Which of the 9 crystals that contain sodium has a maximum zone-centre phonon frequency without LO shift of 182.22 cm⁻¹, within 10.00 cm⁻¹, is found by calculating candidates in turn with PBEsol in GPAW 26.7.0. Earlier calculations give the bulk modulus for each candidate, as listed below.

```
candidate	structure	bulk modulus (GPa)
NaAlGe	half-Heusler	48.15
NaLi5P2	P3m1	36.64
Cs2NaLaCl6	P4/mmm	19.58
NaSb	P4/mmm	37.43
CsNaGeH6	F-43m	21.03
Na2Tl	P6/mmm	16.67
Cs2NaI3	P-3m1	11.67
Na3Bi	P6_3/mmc	18.40
NaTiAs	P4/nmm	45.10
```

Among crystals that contain sodium, a higher bulk modulus has mostly gone with a higher maximum zone-centre phonon frequency without LO shift in earlier results. The search uses this as a guide.

We start with Cs2NaLaCl6. The result is 281.93 cm⁻¹.

Since the value exceeds the target, we move to a lower bulk modulus and take Na2Tl, whose bulk modulus is 16.67 GPa. The result is 162.52 cm⁻¹.

The linear estimate from the last two results is a bulk modulus of about 17.15 GPa. The closest remaining candidate is Na3Bi, at 18.40 GPa, which gives 183.96 cm⁻¹.

The tolerance is met, and the search ends with this crystal.